Target: a band gap of 0.87 eV for WTe2 (P6_3/mmc), within 0.01 eV. Setting varied: number of layers. Method: LDA in Quantum ESPRESSO. The structures used here come from an earlier relaxation with rev-vdW-DF2. Values are available at 1, 2, 3 and 4 layers. Other settings have no entries.

The first run, at 4 layers, gives 0.82 eV.

The first result, from an end setting, was too low. Settings on one side are all that is left. We try 3 layers next. The result is 0.87 eV.

This meets the target of 0.87 eV. The setting is 3 layers, with 0.87 eV. The search took two runs.